Out of 8 crystals of space group P4/mbm that contain oxygen, which has a lattice parameter a of 5.7874 Å, within 0.0100 Å? I computed candidates one after another with PBE in CP2K 2026.2. Known mean atomic mass of each candidate:

| candidate | mean atomic mass (u) |
|---|---|
| SrTiO3 | 36.7 |
| Sr2ZrTiO6 | 41.0 |
| Sr2TiIrO6 | 51.1 |
| LiTaO3 | 47.2 |
| SrHfO3 | 62.8 |
| Sr2ZrHfO6 | 54.1 |
| NaNbO3 | 32.8 |
| NaTaO3 | 50.4 |

Earlier results for crystals of space group P4/mbm that contain oxygen show that a higher mean atomic mass mostly goes with a larger lattice parameter a, which guides the choice here. First up: LiTaO3, giving 5.3958 Å. As the value fell short of the target, SrHfO3, whose mean atomic mass is higher at 62.8 u, was calculated next and gave 5.7855 Å. This crystal fits, so the search stops.